Task: find the strain along [001] under uniaxial stress at which W2C (Pbcn) has a maximum zone-centre phonon frequency without LO shift of 714.6 cm⁻¹ (tolerance 1.0 cm⁻¹). Calculations are run with PET-OMat-S in UPET. The available settings are limited to -1.6, -0.8, 0, +0.8 and +1.6 %.

The search begins at 0 %, which gives 709.6 cm⁻¹. Too low, but one run does not show which way to go. At +0.8 %, 706.7 cm⁻¹ is obtained. A straight line through the last two runs reaches the target at about -1.38 %. The nearest available setting, -1.6 %, gives 720.1 cm⁻¹. The linear estimate is about -0.61 %. Nearest setting: -0.8 %. Result: 714.9 cm⁻¹. The result lies within the tolerance of the target, so the search was ended after four runs.